Which of 13 point defects in crystals that contain aluminium has a substitution energy of 2.482 eV, within 0.200 eV? We compute the substitution energy one candidate at a time with PBEsol in the unnamed plane-wave code.

The table lists the distance to the site's neighbours of each candidate, taken from earlier calculations.

```
candidate  crystal structure                      defect  mean distance to neighbours (Å)
AlRu               CsCl type  Co-doped, cell of 32 atoms                            2.549
TaNb3Al12               P2/m  Ga-doped, cell of 32 atoms                            2.814
Al                    I4/mmm  In-doped, cell of 36 atoms                            2.921
GaAlAs2                 P3m1  Cd-doped, cell of 48 atoms                            2.568
LaAlO3                  R-3c  Er-doped, cell of 40 atoms                            2.635
Zr2Al4C5                R-3m   B-doped, cell of 33 atoms                            2.084
AlSb             zinc blende  Hg-doped, cell of 54 atoms                            2.752
AlN                 wurtzite  Ge-doped, cell of 48 atoms                            2.281
Ti3Al               P6_3/mmc  Sc-doped, cell of 24 atoms                            2.891
Al2O3                   C2/m  Ge-doped, cell of 60 atoms                            1.886
AlInIr6               P4/mmm  Co-doped, cell of 32 atoms                            2.752
AlAs             zinc blende  Fe-doped, cell of 54 atoms                            2.402
Al2Ru                 I4/mmm  Cd-doped, cell of 48 atoms                            2.838
```

For point defects in crystals that contain aluminium, earlier results mostly pair a larger distance to the site's neighbours with a lower substitution energy, and this guides the search.

1. The first candidate is Hg-doped AlSb, with a substitution energy of 0.947 eV.
2. Below the target, hence Co-doped AlRu next, whose distance to the site's neighbours of 2.549 Å is smaller. Result: 0.089 eV.
3. The result for Co-doped AlRu moved away from the target, against the rule of thumb, so the distance to the site's neighbours is not all that counts. The search continues. Since the value is too low, we pick Ge-doped AlN with its smaller distance to the site's neighbours (2.281 Å) and obtain 8.186 eV.
4. The last two results, joined by a straight line, suggest a distance to the site's neighbours of roughly 2.470 Å. The remaining candidate nearest to it, Fe-doped AlAs at 2.402 Å, yields 2.375 eV.

That is within tolerance. This crystal is the one looked for, and the search ends.